Screening crystals that contain arsenic for a desired volume per atom

The aim is to identify which of 10 crystals that contain arsenic has a volume per atom of 13.5 Å³, to within 0.4 Å³. The volume per atom is calculated with PBEsol+D3(BJ) in VASP, one candidate at a time. For all candidates, the mean atomic mass is known in advance and is given below.

| candidate | mean atomic mass (u) |
|---|---|
| GaAs (zinc blende) | 72.32 |
| NbAs (I4_1md) | 83.91 |
| In3As (Cu3Au type) | 104.85 |
| SbAs (R3m) | 98.34 |
| BAs (zinc blende) | 42.87 |
| InAs (rock salt) | 94.87 |
| As2Se (I4_1/amd) | 76.27 |
| GaAs (wurtzite) | 72.32 |
| InAs (zinc blende) | 94.87 |
| BAs (P4/mmm) | 42.87 |

The choice of candidates draws on earlier results for crystals that contain arsenic, which indicate that a higher mean atomic mass mostly goes together with a larger volume per atom.

The calculation for NbAs, taken first, gives 16.6 Å³. To lower the result, a candidate with a lower mean atomic mass is selected, namely GaAs (zinc blende) (72.32 u). It yields 22.0 Å³. The result for GaAs (zinc blende) moved away from the target, contrary to the rule of thumb, which shows that the mean atomic mass is not the only factor. Since the result exceeds the target, the next candidate is chosen with a lower mean atomic mass. This is BAs (zinc blende), with a mean atomic mass of 42.87 u, and its calculation yields 13.3 Å³. The result matches the target of 13.5 Å³ within the tolerance, so this crystal is identified as the one sought.